For Se (P3_221), the strain along [11-20] under uniaxial stress that brings the mean nearest-neighbour distance to 2.4383 Å within 0.0005 Å was sought through calculations with PBE+D3(BJ) in Quantum ESPRESSO 7.5. No settings other than -1.5, 0, +1.5 and +3 % can be used in the calculations.

At 0 %, the first calculation yielded 2.4425 Å. As the value was too high and the direction of change was not yet known, a second run was made at -1.5 %. It gave 2.4439 Å. Reversing the direction, a run was made at +1.5 %, which yielded 2.4385 Å. This lies within the tolerance, and the search was ended after three runs.

The table below gives every run in the sequence in which it was carried out.

```
strain (%)  mean nearest-neighbour distance (Å)
0                                        2.4425
-1.5                                     2.4439
1.5                                      2.4385
```